## Which biaxial strain in the (0001) plane gives SrCeO3 (P3m1) the volume per atom we want

We want the biaxial strain in the (0001) plane at which SrCeO3 (P3m1) has a volume per atom of 15.52 Å³, give or take 0.03 Å³. I used SevenNet-0 in SevenNet 0.13.0 to find it. The settings available to me are -4.5, -3, -1.5 and 0 %, and nothing in between.

I started at 0 %. That gives 15.72 Å³. Right now the value is too high. Since stretching a crystal usually gives it more volume, I moved to -1.5 %. The value there is 15.51 Å³. This one is within the tolerance. The search is finished.